Finding the pressure at which CoSi2 (fluorite) attains a chosen lattice parameter a

I sought the pressure at which the lattice parameter a of CoSi2 (fluorite) reaches 5.312 Å within 0.003 Å, using CHGNet 0.3.0 calculations in the chgnet package. Calculations can be carried out only at the following settings: 0, 2, 4 and 6 GPa.

I started the search at 0 GPa, which gave 5.363 Å.

Given that pressure usually shortens the lattice parameters, and that the value so far was too high, the appropriate next setting was 2 GPa. At this setting I found 5.350 Å.

Since the change was in the right direction but too small, I pushed further, to 6 GPa, and found 5.296 Å.

A linear estimate from the last two runs places the target near 4.8 GPa. I therefore ran at 4 GPa, the closest setting available, and obtained 5.314 Å.

With this value inside the tolerance, I stopped the search after four runs in total.